For MgZn3O4 (Amm2), I want the share of Zn replaced by Cd that puts the mean nearest-neighbour distance at 2.070 Å, within 0.007 Å. The runs use PBEsol in VASP. I could only run the calculations at 0, 33.3, 66.7 and 100 %.

At 33.3 %, the first result is 1.982 Å. The value is too low. With only one run the direction is unknown, so I try 100 % next, which gives 2.075 Å. This result is within the tolerance, which ends the search after two runs.